The question here is at which biaxial strain in the (0001) plane the strain normal to the plane of SrCaO2 (R-3m) reaches 1.2 %, within 0.1 %. We'll answer it with PBEsol calculations in VASP. Keep in mind that the choices are -2, -1, +1 and +2 %. We can't do a run at any other setting.

We start at +2 % and get -1.3 %. We know that a crystal that is stretched in a plane usually gets thinner across it. With the current value too low, the sensible next step is +1 %, and that gives -0.6 %. If you draw a straight line through the last two points, it reaches the target near -1.6 %. So we go to -2 %, the closest available, and get 1.3 %. That lands inside the tolerance around the target of 1.2 %, so we stop.